**Reaching a target mean nearest-neighbour distance for Al4Ni3 (C2/m) by adjusting the strain along [100] under uniaxial stress**

Which strain along [100] under uniaxial stress gives Al4Ni3 (C2/m) a mean nearest-neighbour distance of 2.3929 Å? We accept any result within 0.0004 Å. To find out, we run PBEsol calculations in VASP. Only the following settings can be chosen for a run: -2.4, -1.6, -0.8 and 0 %.

We begin at 0 %. The first run gives 2.3937 Å. The current value is too high. Here the physics helps, since stretching a crystal usually moves its atoms apart. The next setting is therefore -1.6 %. It gives 2.3882 Å. The results at -1.6 % and 0 % bracket the target. We choose -0.8 %, a setting between the two. The result is 2.3916 Å. Look at -0.8 % and 0 %. No other setting lies between them. The target of 2.3929 Å falls between their results. But both results miss the tolerance. So the search ends with 0 % as the closest, at 2.3937 Å. Drawing a straight line between the two results gives about -0.30 %.